Consider 10 crystals that contain aluminium. Using PET-OMat-S+D3(BJ) in UPET, we calculate the volume per atom candidate by candidate until one reaches 20.3 Å³ within 0.8 Å³. Before any calculation, the mean atomic mass of all candidates is known. It is listed below.

| candidate | mean atomic mass (u) |
|---|---|
| GaAlAs2 (I-42d) | 62 |
| Al5In3Sb4As2P2 (Cm) | 74 |
| AlInAsP (Pmm2) | 62 |
| Al2Ga2AsP3 (Pm) | 45 |
| AlBN2 (Pmm2) | 16 |
| Sc2AlGaN4 (P4/mmm) | 30 |
| Al3InSb4 (I-42m) | 85 |
| Al3In3As5P (P3m1) | 69 |
| AlGaInSb3 (P3m1) | 96 |
| Sc6AlInN8 (Pmmm) | 33 |

The search is guided by a trend seen in earlier results for crystals that contain aluminium. In these, the ones with a higher mean atomic mass mostly have a larger volume per atom as well.

For AlGaInSb3, our first candidate, the result is 30.9 Å³.

Since the result is too high, we choose GaAlAs2, whose mean atomic mass of 62 u is lower. The calculation gives 22.9 Å³.

The straight line through the two latest results meets the target at a mean atomic mass of about 51 u. Among the remaining crystals Al2Ga2AsP3, with 45 u, is closest, and its result is 20.8 Å³.

The result meets the condition, so this is the crystal sought, found after three runs.